The aim is to find, among 13 crystals of space group P4/mmm, one with a Young's modulus of 101 GPa, within 8 GPa. Candidates are calculated one by one with MACE-MPA-0 in MACE. The table lists the volume per atom for each candidate, taken from earlier calculations.

```
candidate  volume per atom (Å³)
InAgPt6                   16.29
CsNaNb2O6                 13.71
BaCa2PbO                  27.43
AlRuBi2O6                 11.82
LaNbC2                    14.90
AlCu2Mo                   13.26
NbWMo2                    16.44
AlGaIr2                   13.91
Li2MgHg                   18.72
Ba3ZnP2Te                 36.97
BaSrBi5Sb                 33.23
YPbPO                     20.42
AcLa                      41.06
```

Earlier results for crystals of space group P4/mmm show that a larger volume per atom mostly goes with a lower Young's modulus. This guides the choice.

The search starts with BaSrBi5Sb, which gives 34 GPa. Below the target. Next is BaCa2PbO, whose volume per atom is smaller at 27.43 Å³, giving 68 GPa. A straight line through the last two results puts the target at a volume per atom of about 21.80 Å³. Of the remaining candidates, YPbPO comes nearest, at 20.42 Å³, and gives 102 GPa. The target is met by YPbPO, at 102 GPa, after three runs.